Our target is a Young's modulus of 135 GPa, with a tolerance of 9 GPa, somewhere among 12 crystals of two elements. We calculate the candidates one by one with MACE-MPA-0 in MACE 0.3.16.

The following table gives the volume per atom for each candidate, as obtained in earlier calculations.

```
candidate             volume per atom (Å³)
Al6Co (C2/m)                          14.8
AgW2 (Fmmm)                           16.4
Ir3O8 (Cmmm)                          11.4
TiAl (NiAs type)                      16.4
PrP (rock salt)                       26.3
AlNi (P4/mmm)                         12.0
BaCa3 (Fm-3m)                         46.4
Ga2Au (antifluorite)                  19.9
BaO2 (I4/mmm)                         17.4
Co4Pd (I4/mmm)                        11.9
NiCu2 (fluorite)                      14.1
TaPd5 (F-43m)                         16.3
```

To choose the next candidate, the workflow relies on earlier results for crystals of two elements: in these, a larger volume per atom mostly comes with a lower Young's modulus.

First up is Co4Pd, with a result of 240 GPa. Too high, so we choose a larger volume per atom. The next candidate is PrP (26.3 Å³), which gives 133 GPa. That settles it after two runs: this crystal is the one we were looking for.